Notes on number of layers and the target electron affinity of SnO (P4/nmm)

Target: an electron affinity of 3.4 eV for SnO (P4/nmm), within 0.1 eV. To get there, the number of layers is changed and each run is calculated in VASP 6.6.1 with r2SCAN+D3(BJ). We can set up runs at 1, 2, 3 and 4 layers and at no other setting.

First run at 3 layers: 3.8 eV. The value is above the target. To learn the direction, 2 layers is tried next and gives 3.4 eV. That is within the tolerance of the target, so the search stops here.